Adjusting pressure to set the mean nearest-neighbour distance of Ge3Te2Se (C2/m)

Target: a mean nearest-neighbour distance of 2.8014 Å (tolerance 0.0030 Å) for Ge3Te2Se (C2/m), adjusted through the pressure. Method: PBEsol, GPAW. Within this data set, the setting takes the values 0, 1, 2, 3 and 4 GPa only.

A first run was made at 0 GPa. It gives 2.8465 Å.

Because pressure usually brings the atoms closer together and the present value is too high, setting 1 GPa was taken next. It gave 2.8310 Å.

A linear estimate based on the last two runs gives about 2.9 GPa. Of the available settings, 3 GPa is closest. It yields 2.8026 Å.

The result agrees with the target of 2.8014 Å within the tolerance, so no further runs were made.